# Searching crystals that contain gallium for a wanted maximum zone-centre phonon frequency without LO shift

The goal is a maximum zone-centre phonon frequency without LO shift of 751 cm⁻¹, within 20 cm⁻¹. The candidates are 10 crystals that contain gallium. We calculate them one after the other with SevenNet-l3i5+D3(BJ), using SevenNet 0.13.0.

Earlier calculations provide one more number per candidate, the bulk modulus. See the table.

| candidate | bulk modulus (GPa) |
|---|---|
| Al5GaN6 (P31m) | 200.15 |
| Ga3InSe4 (P3m1) | 30.86 |
| Ga4Se3S (P3m1) | 35.84 |
| Zn3AlGaO6 (R3m) | 165.14 |
| Ba2TaGaO6 (Fm-3m) | 157.02 |
| GaInCu2O4 (P-3m1) | 148.17 |
| AlGaIn2S6 (R3) | 83.39 |
| AlGaB2N4 (Amm2) | 257.16 |
| GaIn5Se5S (P3m1) | 29.69 |
| GaIn2Sb3 (Cc) | 41.63 |

This rule holds for crystals that contain gallium in earlier results: if the bulk modulus is higher, the maximum zone-centre phonon frequency without LO shift is mostly higher too. It guides the search.

The search begins with Ga4Se3S, which gives 300 cm⁻¹.

The result is too low, so we go to a higher bulk modulus. The next candidate is Zn3AlGaO6 (bulk modulus 165.14 GPa). We get 656 cm⁻¹.

We draw a straight line through the last two results. It points to a bulk modulus of about 199.64 GPa. The closest remaining crystal is Al5GaN6 (200.15 GPa). Its result is 735 cm⁻¹.

The search ends here, after three runs. This is the crystal we looked for.